Using VASP and r2SCAN, a series of runs was performed on VWCN (R3m) to locate the strain along [0001] under uniaxial stress at which its density equals 11.10 g/cm³ within 0.01 g/cm³. The available settings are limited to -2, -1, 0, +1 and +2 %.

The value obtained at −2 %, the starting point, is 11.15 g/cm³. So far the value is too high. It is known that stretching a crystal usually lowers its density. The search therefore continues with −1 %, and the result is 11.10 g/cm³. The tolerance is satisfied with this run, which concludes the search after two runs.